A search was made for the biaxial strain in the (001) plane that brought the effective hole mass of GaIn4AsP4 (Cm) to 0.083 mₑ, within 0.004 mₑ, using calculations with PBEsol in VASP 6.6.1. Only the settings -2, -1, 0, +1 and +2 % were accessible to the calculations.

At +1 %, the initial calculation yielded 0.092 mₑ. The result exceeded the target. With only one run, the direction of change was not yet known, so a further run was made at 0 %, which gave 0.096 mₑ. Since the previous step moved away from the target, the setting was changed to +2 %, on the opposite side. The result was 0.082 mₑ. The value was within the tolerance, so the search concluded after three runs.